Here we look for a crystal among 11 crystals of space group R3m that contain phosphorus with a band gap of 1.554 eV, within 0.060 eV, calculating the band gap with PBE+D3 in CP2K candidate by candidate. The structures used here come from an earlier relaxation with PBE. Each candidate's mean atomic mass is already available, as listed here.

\begin{tabular}{lr}
\hline
candidate & mean atomic mass (u) \\
\hline
Al4AsP3 & 34.47 \\
Ga2AsP & 61.34 \\
Mg2PBr & 39.87 \\
Al4GaP5 & 33.25 \\
Li2ZnCdP2 & 42.27 \\
CdSnSbP & 95.96 \\
Ga2In2AsP3 & 67.12 \\
Al5As4P & 46.56 \\
ZnSiAsP & 49.84 \\
Ga4SbAsP2 & 67.19 \\
GaInSbP & 84.32 \\
\hline
\end{tabular}

The choice here is guided by earlier results for crystals of space group R3m that contain phosphorus, where a higher mean atomic mass has mostly come with a smaller band gap.

The first candidate is Li2ZnCdP2, and its band gap comes out as 0.842 eV.

That is below the target. Next comes Al4AsP3, with a lower mean atomic mass of 34.47 u, and it gives 1.388 eV.

That is too low, so the next candidate has a lower mean atomic mass: Al4GaP5, with 33.25 u. It gives 1.591 eV.

This is the crystal that was being looked for, so the search ends here.